A search was made for the strain along [111] under uniaxial stress at which the transverse strain of Na2O (antifluorite) equals −0.65 % to within 0.06 %, using PBE as implemented in CP2K. Calculations are available only at -2.4, -1.2, +1.2 and +2.4 %, so the search is confined to these settings.

Starting at −1.2 %, the calculation gives 0.32 %. It is known that a crystal that is stretched in one direction usually shrinks across it. As the result so far was too high, the search continued with +1.2 %, yielding −0.31 %. A linear estimate based on the two most recent runs places the target near +2.5 %, so the next calculation is made at +2.4 %, the closest available setting. It yields −0.61 %. That result falls within the tolerance, which brought the search to an end.